## Candidates for a given minimum direct gap among films with (010) faces

The question addressed is which of 15 films with (010) faces has a minimum direct gap of 0.8 eV, within 0.1 eV. The minimum direct gap is calculated one candidate at a time with r2SCAN in VASP 6.6.1.

The following table lists the mean nearest-neighbour distance of the candidates, taken from earlier calculations.

```
candidate         crystal structure    film  mean nearest-neighbour distance (Å)
V2CdO6(010)                    C2/m   3.6 Å                               1.7437
Al2InSb3(010)                  Imm2   6.7 Å                               2.6980
Y2Si2O7(010)                 P2_1/c  16.2 Å                               1.7349
Al5GaSb6(010)                    Cm   6.6 Å                               2.6656
HfTiO4(010)                P2_12_12  10.1 Å                               1.8954
LiGaO2(010)                  Pna2_1   9.6 Å                               1.8395
BaAg2SnS4(010)                 I222   7.1 Å                               2.5038
AlIn2Sb3(010)                  Imm2   6.8 Å                               2.7533
Al3As2P(010)                   Imm2  11.9 Å                               2.3877
Al2BAs3(010)                   Imm2  17.1 Å                               2.2265
ScTaO4(010)                     P-1  10.2 Å                               1.9659
ZnCdSeS(010)                 Pmc2_1  21.1 Å                               2.4225
Al4GaSb4As(010)                  Cm   6.5 Å                               2.5755
GaIn3Sb2As2(010)                 Cm  11.0 Å                               2.5962
Ge6TeSe5(010)                    Cm   5.9 Å                               2.4399
```

For films with (010) faces, it is known from earlier results that a larger mean nearest-neighbour distance mostly goes with a smaller minimum direct gap. Candidates are chosen with this in mind.

A first calculation was made for LiGaO2(010), giving 3.4 eV. The last result lies above the target, which points to a crystal with a larger mean nearest-neighbour distance. GaIn3Sb2As2(010), at 2.5962 Å, produces 0.8 eV. The target of 0.8 eV is met by this crystal, so the search is ended here.